Question: which of 9 crystals that contain magnesium has a band gap of 1.181 eV, within 0.100 eV? The band gap is calculated for one candidate at a time, with LDA in GPAW. Relaxation of the structures was done separately, with PBEsol, before the runs listed here.

Candidates with their known mean atomic mass:

```
candidate,mean atomic mass (u)
MgNi2Te3 (P6_322),87.4
MgH2 (rutile),8.8
Mg5Te4Se (I-4),71.1
MgZnCdO3 (P3m1),41.7
MgZnW2O8 (P2),48.8
Mg3CdTe4 (Amm2),87.0
MgZnHg6Te6SeS (R3m),135.6
MgRh2O4 (spinel),42.0
Mg3Zn2GeO6 (P1),31.0
```

Among crystals that contain magnesium, a higher mean atomic mass mostly goes with a smaller band gap, according to earlier results. The choice follows this. Beginning with MgRh2O4 gives 0.984 eV. The result lies below the target. The next candidate therefore has a lower mean atomic mass: Mg3Zn2GeO6, at 31.0 u, which gives 1.428 eV. On a linear estimate, the required mean atomic mass is about 37.1 u. The nearest remaining crystal, MgZnCdO3 with 41.7 u, gives 1.077 eV. Closest so far: MgZnCdO3, at 1.077 eV. The search rule and the results point to a mean atomic mass from 31.0 u to 41.7 u for the wanted crystal, and no untried candidate has one in that range. Search closed after three runs with no crystal found.